Which biaxial strain in the (111) plane gives CoSi2 (fluorite) a maximum zone-centre phonon frequency without LO shift of 353 cm⁻¹, allowing 1 cm⁻¹? The answer comes from calculations with PBEsol, run in VASP 6.6.1. Runs can only be done at -2.25, -1.5, -0.75 and 0 %. Nothing in between is available.

Starting at 0 %, the calculation returns 345 cm⁻¹.

Run 1 was at an end of the available range. The value was too low. The search continues on the one remaining side. Setting −0.75 % gives 353 cm⁻¹. This meets the tolerance, which ends the search after two runs.